## A crystal with the wanted band gap among crystals that contain calcium

Question: which of 14 crystals that contain calcium reaches a band gap of 2.981 eV, to within 0.200 eV? Candidates are run one after another with HSE06@PBE in GPAW. These calculations start from structures that were relaxed with PBEsol beforehand.

The table below gives the known mean atomic mass of each candidate.

\begin{tabular}{lrr}
\hline
candidate & structure & mean atomic mass (u) \\
\hline
Ca2ZrHfS6 & Pmc2\_1 & 54.2 \\
CaBeSeS & P3m1 & 40.0 \\
CaZr2PbO6 & P4mm & 52.6 \\
Ca3PH3 & Pm-3m & 22.0 \\
Ca4Te3Se & P-4m2 & 77.8 \\
BaCaC2O6 & R-3m & 29.7 \\
Ca2ZrSnO6 & I4/m & 38.6 \\
CaZrS3 & Pnma & 45.5 \\
CaSe & rock salt & 59.5 \\
CaPbS2 & R-3m & 77.8 \\
Ca2SiO4 & P-3m1 & 24.6 \\
CaZnF4 & Cmmm & 30.2 \\
CaCd2As2 & P-3m1 & 82.9 \\
CaSnB2O6 & R-3 & 27.6 \\
\hline
\end{tabular}

For crystals that contain calcium, earlier results point to a rule: a higher mean atomic mass usually means a smaller band gap. That guides the choice of candidates.

The search begins with CaZr2PbO6, at 4.072 eV. Too high. We move to a higher mean atomic mass and try CaSe (59.5 u), which gives 3.074 eV. That matches the target of 2.981 eV, so the search ends here.